# Search over pressure for a given Drude plasma energy of MgB2 (P6/mmm)

Task: set the pressure so that the Drude plasma energy of MgB2 (P6/mmm) is 7.42 eV, within 0.02 eV. Method: LDA. Program: VASP 6.6.1. Only the settings 0, 5, 10 and 20 GPa can be computed.

Start at 0 GPa. The run gives 7.19 eV. The value from the first run is too low. That run used an extreme setting, so only one direction is left. We take 10 GPa next. The result is 7.43 eV.

The target 7.42 eV is met within the tolerance. The search ends here. An interpolation between runs gives about 9.58 GPa for exactly 7.42 eV.